The question here is at which pressure the mean nearest-neighbour distance of ZnF2 (rutile) comes to 1.98 Å, to within 0.01 Å. Calculations with PBEsol in VASP 6.6.1 are used to find it. The settings open to us are limited to 0, 3, 6, 9 and 12 GPa, so only these can be considered.

We begin at 12 GPa, which gives 1.95 Å. We know that pressure usually brings the atoms closer together. With the current value too low, this points to 6 GPa as the next setting, and the run there gives 1.98 Å. The result is within the tolerance of the target value, so no further runs are needed. In total the search took two runs.